Search among 12 crystals that contain indium for a volume per atom of 24.248 Å³, within 0.600 Å³. Each candidate is calculated separately with PBEsol, using VASP.

The candidates, with their known mean atomic mass:

```
candidate        structure  mean atomic mass (u)
AlIn3AsP3             Aem2                    67
Y2GaInN4            P4/mmm                    52
GaInCu2O4             P2/m                    47
AlInSi        half-Heusler                    57
Al2Ga3InAs6           P31m                    69
ScAl2Ga2InN6            Cm                    36
NaInF4                R-3m                    36
AlGaIn2SbAs3            Cm                    84
AlIn7Sb2P6              Pm                    79
InCuGe        half-Heusler                    84
CrInAsO6              P312                    38
Al2Ga2In3As7           R3m                    76
```

Within crystals that contain indium, earlier results show that candidates with a higher mean atomic mass mostly have a larger volume per atom. The next candidate is chosen accordingly. The search begins with AlInSi, which gives 21.569 Å³. The last result is too low, so the next candidate has a higher mean atomic mass: AlIn3AsP3, with 67 u. It gives 24.657 Å³. This is the crystal that was looked for. The search took two runs.